Tuning the maximum zone-centre phonon frequency without LO shift of Al4Sb3As (I-42m) by biaxial strain in the (001) plane

The task in this entry is to find the biaxial strain in the (001) plane at which the maximum zone-centre phonon frequency without LO shift of Al4Sb3As (I-42m) comes to 340.4 cm⁻¹, with a tolerance of 1.0 cm⁻¹. I use PBEsol in VASP 6.6.1. For this question I am restricted to runs at -2.4, -1.2, 0, +1.2 and +2.4 %.

I start at 0 % and obtain 346.7 cm⁻¹.
That is too high, and one run does not show which way to go, so I make a second run at +2.4 %. It gives 333.1 cm⁻¹.
A linear estimate from the last two runs puts the target near +1.1 %. I run at +1.2 %, the closest available setting, and get 339.9 cm⁻¹.
The result falls inside the tolerance, and I stop the search at this point.